This search looked for the pressure that gave Hg2GeSnO5 (P3m1) a lattice parameter c of 15.6677 Å, within 0.0500 Å. The lattice parameter c was calculated with PBE+D3(BJ), using VASP 6.6.1. For this question, the available settings were 0, 1.5, 3 and 4.5 GPa, and each run used one of these values.

The first run, at 0 GPa, gave 16.1274 Å. At this point the value was too high. From physics, pressure usually shortens the lattice parameters. Following this, 3 GPa was run next and gave 15.3749 Å. A straight line through the last two runs reached the target at about 1.8 GPa. The nearest available setting was 1.5 GPa, which gave 15.6868 Å. This result was close enough to the target of 15.6677 Å, and the search was stopped after three runs.